This search goes through 13 crystals of space group P4/mmm, calculating one longitudinal speed of sound at a time with WC in SIESTA, until one comes within 0.2 km/s of 6.5 km/s.

Here are the candidates with their mean atomic mass, which is known in advance.

| candidate | mean atomic mass (u) |
|---|---|
| MgPd | 65.4 |
| CaCuO2 | 33.9 |
| ZrTaC2 | 74.0 |
| LiPSe2 | 49.0 |
| Ba2ZrPbO6 | 66.9 |
| Y2ZnRh | 86.5 |
| LaSn2Pb | 145.9 |
| Hf2CN | 95.7 |
| ZrHfN2 | 74.4 |
| TiIn | 81.3 |
| Pb2SeS | 131.4 |
| Mg3BN3 | 18.0 |
| TiAl | 37.4 |

For crystals of space group P4/mmm, a higher mean atomic mass has mostly gone together with a lower longitudinal speed of sound in earlier results, and this helps us decide which candidate to try.

1. First, we calculate ZrTaC2. The result is 7.4 km/s.
2. Since the result is above the target, we look for a higher mean atomic mass. Hf2CN, at 95.7 u, gives 6.4 km/s.

This result meets the tolerance, so this crystal is the one we wanted.